Among 11 crystals that contain aluminium, we look for an effective hole mass of 0.735 mₑ with a tolerance of 0.030 mₑ. The effective hole mass of each candidate is calculated with PW91 in GPAW, one at a time.

Earlier calculations give the minimum direct gap of each candidate, as listed below.

```
candidate          minimum direct gap (eV)
AlN (rock salt)                       5.39
Al3As2P (I-4m2)                       1.86
Al2Ga4As5P (Cm)                       0.73
Y2ScAlO6 (P4/mmm)                     2.63
ScAlGaN3 (P3m1)                       2.10
AlGa3P4 (Amm2)                        1.60
YScAlN3 (P3m1)                        1.56
SrTiAl2O6 (R32)                       1.94
Al3SbAs2 (I-4m2)                      1.11
AlGaInP3 (Imm2)                       1.34
Al2AsP (R3m)                          2.11
```

For crystals that contain aluminium, earlier results give a useful rule: when the minimum direct gap is larger, the effective hole mass is mostly larger too. The choice below follows this rule.

The first calculation is for SrTiAl2O6 and gives 1.379 mₑ. Too high. Following the rule of thumb, we pick Al2Ga4As5P, with a smaller minimum direct gap of 0.73 eV. The result is 0.123 mₑ. Linear estimate from the last two results: minimum direct gap about 1.32 eV. The nearest remaining candidate, AlGaInP3 at 1.34 eV, gives 0.224 mₑ. To raise the result, we choose a larger minimum direct gap. The candidate Al3As2P (1.86 eV) gives 0.267 mₑ. The search stops after four runs without a result. According to the results so far and the guiding rule, the minimum direct gap of the wanted crystal should lie between 1.86 eV and 1.94 eV. No candidate left untried lies within this interval. The closest value came from Al3As2P: 0.267 mₑ.